This search aimed to find, among 12 crystals that contain gallium, one whose volume per atom came within 0.50 Å³ of 19.70 Å³. Each candidate was calculated in turn with HSE06 using the unnamed plane-wave code.

The following table lists the known mean atomic mass of each candidate.

```
candidate    structure  mean atomic mass (u)
Ga3CuP2S2        P-4m2                    50
LiGa2AgSe4         I-4                    71
GaAlSb2          I-42d                    85
Gd3GaO6             R3                    64
GaInAu2S4          I-4                    88
ZnAlGaSiAs4        I-4                    61
GaCdCuS3            Cc                    57
AlGaAg2S4         P3m1                    55
Al2GaSbAs2        P3m1                    66
GaInP2          P4/mmm                    62
GaNi4Sn2Sb      I4/mmm                    83
Zn2GaNO2        Cmc2_1                    41
```

For crystals that contain gallium, a higher mean atomic mass had mostly coincided with a larger volume per atom in earlier results, so candidates were selected with this in mind.

1. The search began with Al2GaSbAs2, which gave 24.99 Å³.
2. The result was too high. A candidate with a lower mean atomic mass was therefore chosen, Ga3CuP2S2 at 50 u, and it gave 19.70 Å³.

This crystal met the target within the tolerance, which concluded the search after two runs.